This workflow searches for the biaxial strain in the (001) plane that brings the volume per atom of KLiTe (P4/nmm) to 29.6 Å³ (tolerance 0.1 Å³). Each run is an r2SCAN+D3(BJ) calculation in GPAW. Only the settings -1.5, 0, +1.5 and +3 % are available for runs in this workflow.

At 0 %, the initial run yields 29.2 Å³.

Because stretching a crystal usually gives it more volume and the current value is too low, the workflow selects +1.5 % as the next setting. It returns 29.7 Å³.

With this value inside the tolerance, the workflow finishes.